Calculations with SevenNet-l3i5 in SevenNet 0.13.0 are used, one candidate at a time, to find which of 10 crystals that contain lithium reaches a maximum zone-centre phonon frequency without LO shift of 755.1 cm⁻¹, allowing 20.0 cm⁻¹.

The following table lists the candidates with the mean atomic mass of each, taken as known.

```
candidate              mean atomic mass (u)
Li6NbAsO8 (P2)                        21.09
LiSbSO (R3m)                          44.19
Li4Mg2GaAu (R3m)                      42.88
NaLiO2 (P6_3/mmc)                     15.48
Na3LiO2 (R-3m)                        17.98
Li2Hg2Sn2Sb3As (Fmm2)                109.27
Li2TaNbS6 (R-3)                       48.01
Li4Cd2SnPb (R-3m)                     72.31
LiZrHfBiO6 (I-4)                      58.16
NaLiO2 (P3m1)                         15.48
```

For crystals that contain lithium, earlier calculations indicate that where the mean atomic mass is higher, the maximum zone-centre phonon frequency without LO shift is mostly lower. This trend steers the search.

1. Starting with Li4Cd2SnPb, the calculation gives 259.6 cm⁻¹.
2. As the result is too low, the search moves to a lower mean atomic mass and takes NaLiO2 (P6_3/mmc) (15.48 u), which comes out at 814.3 cm⁻¹.
3. The last two results, taken on a straight line, point to a mean atomic mass of about 21.55 u, so Li6NbAsO8 is chosen, whose mean atomic mass of 21.09 u is closest among those left. It gives 761.4 cm⁻¹.

The value is close enough to the target of 755.1 cm⁻¹, so the search ends with this crystal.